# How the biaxial strain in the (10-10) plane sets the minimum direct gap of Si3N4 (P6_3/m)

We want to find the biaxial strain in the (10-10) plane at which the minimum direct gap of Si3N4 (P6_3/m) reaches 4.62 eV, within 0.02 eV. To answer this, we run PBEsol calculations in the unnamed code. Keep in mind that runs are possible at -2.4, -1.6, -0.8 and 0 % and at no other settings.

A first run at 0 % gives a value of 4.39 eV. Since the first run sat at an extreme setting and gave too low a value, only one direction is left to search. The next run used −1.6 %. It gave 4.61 eV. Since this falls within the tolerance, the search ends after two runs.